# Looking through crystals that contain silicon for the right band gap

The question was which of 15 crystals that contain silicon had a band gap of 2.1 eV, within 0.1 eV. We calculated the band gap one candidate at a time, with HSE06 in VASP. The structures we used had already been relaxed with PBE+D3(BJ), a different method from the one used here. The mean atomic mass of every candidate was already known and was listed as follows.

| candidate | structure | mean atomic mass (u) |
|---|---|---|
| SiSnSe2S2 | P2/m | 61.48 |
| CrSiTe3 | R-3 | 92.58 |
| SiSe2 | CdI2 type | 62.01 |
| SiS2 | P4_2/nmc | 30.74 |
| GeSiC2 | P-6m2 | 31.18 |
| SiSnSe2S2 | Pm | 61.48 |
| Ga2SiTe | P3m1 | 73.78 |
| SiPbP2 | R3m | 74.31 |
| HfSiSe | P4/nmm | 95.18 |
| SiSeS | P3m1 | 46.37 |
| SiSn3Te8 | P-3m1 | 117.08 |
| SiSe2 | P2_1/c | 62.01 |
| HfSiS | P4/nmm | 79.55 |
| SiGeN2 | P3m1 | 32.18 |
| ZrSiTe | P4/nmm | 82.30 |

Among crystals that contain silicon, earlier results showed a higher mean atomic mass mostly going with a smaller band gap, and that guided which candidate we picked. First up was SiS2. Its band gap was 2.6 eV. The value was too high. Next came SiSeS, a crystal with a higher mean atomic mass (46.37 u), and it gave 1.3 eV. From the last two results, a straight line gave about 36.75 u as the mean atomic mass to aim for. Among the remaining crystals SiGeN2 was closest, at 32.18 u, and it gave 2.1 eV. This was the crystal we wanted, so we stopped there.